Matching a target Young's modulus across crystals that contain antimony

This search asks which of 11 crystals that contain antimony has a Young's modulus of 57.5 GPa, within 7.0 GPa. We calculate the Young's modulus with PBE in CP2K, one candidate at a time.

The table below shows the mean nearest-neighbour distance of each candidate, as found in earlier calculations.

| candidate | structure | mean nearest-neighbour distance (Å) |
|---|---|---|
| NbRuSb | half-Heusler | 2.70 |
| B2SbP | P-4m2 | 2.08 |
| Y2BiSb | P4/mmm | 3.14 |
| In2SbP | P3m1 | 2.67 |
| Al2InSb3 | Imm2 | 2.73 |
| InAlSb2 | R3m | 2.75 |
| Bi5Sb3 | R3m | 3.04 |
| Lu2InSbO6 | R3 | 2.20 |
| AlInSbAs | Pmm2 | 2.62 |
| TaFeSb | half-Heusler | 2.58 |
| Sr2NbSbO6 | P4/mmm | 2.23 |

The search draws on a trend from earlier results: crystals that contain antimony with a larger mean nearest-neighbour distance mostly have a lower Young's modulus.

The search begins with Lu2InSbO6, which gives 136.0 GPa. To bring the value down, the next candidate is TaFeSb, with a larger mean nearest-neighbour distance of 2.58 Å. It gives 223.4 GPa. Contrary to the rule of thumb, TaFeSb moves the result away from the target, so the mean nearest-neighbour distance does not tell the whole story. Since the value is too high, we move to a larger mean nearest-neighbour distance and calculate Bi5Sb3 (3.04 Å), which yields 40.4 GPa. That is too low, so the next candidate has a smaller mean nearest-neighbour distance: InAlSb2, at 2.75 Å. It gives 60.2 GPa. The result falls within the tolerance of the target, so this crystal is the one sought, found after four runs.